Candidates are drawn from 9 crystals that contain tantalum, and for each in turn the density of states near the Fermi level is calculated with PBE in CP2K. The aim is a value of 0.531 states/eV per atom, within 0.007 states/eV per atom.

The following table gives, for each candidate, the mean nearest-neighbour distance as found in earlier calculations.

```
candidate   structure  mean nearest-neighbour distance (Å)
TaNbC2          P-3m1                                2.271
Ti3TaSi3Ge         Pm                                2.504
TaVC2            R-3m                                2.149
TaVMoP3           P-6                                2.440
TaSeO          Pmn2_1                                2.118
TiTaWMo          Cmm2                                2.736
Ba2TaPO6       P4/mmm                                2.168
HfTaPb2O6      P4/mmm                                2.200
TaGeSnC          P3m1                                2.232
```

In earlier results for crystals that contain tantalum, those with a larger mean nearest-neighbour distance have mostly shown a higher density of states near the Fermi level. The search makes use of this. The search begins with TaVC2, which gives 0.412 states/eV per atom. The result falls short of the target. The next candidate is therefore TaGeSnC, whose mean nearest-neighbour distance is larger at 2.232 Å, and it yields 0.537 states/eV per atom. This crystal meets the target within the tolerance and is the one sought, found after two runs.